The goal is a mean nearest-neighbour distance of 2.524 Å, within 0.050 Å, among 8 crystals of space group P4_32_12. We calculate candidates one by one with MACE-MPA-0 in MACE.

We start from the mean atomic mass, already known for all candidates:

| candidate | mean atomic mass (u) |
|---|---|
| SiO2 | 20 |
| C | 12 |
| Ba3Sn2 | 130 |
| Ge | 73 |
| Sn | 119 |
| Si | 28 |
| Cu2S | 53 |
| Ag2S | 83 |

The choice of candidates follows earlier results for crystals of space group P4_32_12, in which those with a higher mean atomic mass mostly show a larger mean nearest-neighbour distance.

Our first calculation, for Sn, yields 2.916 Å.

Since the value is too high, we try Ag2S, which has a lower mean atomic mass (83 u). It gives 2.568 Å.

That makes this crystal the one we want, and we stop here.